# FeNiPt2 (P4/mmm): finding the strain along [100] under uniaxial stress that gives the wanted density

This search looks for the strain along [100] under uniaxial stress giving FeNiPt2 (P4/mmm) a density of 15.870 g/cm³, with a tolerance of 0.004 g/cm³. Each run is a PBEsol calculation in VASP. For reference, the available settings are -1, -0.5, 0, +0.5 and +1 %, and no others.

Starting at 0 %, the result is 15.892 g/cm³. Because stretching a crystal usually lowers its density, and the current value is too high, +0.5 % is the setting to try next. It gives 15.871 g/cm³. That is within the tolerance of the target, so the search stops here after two runs.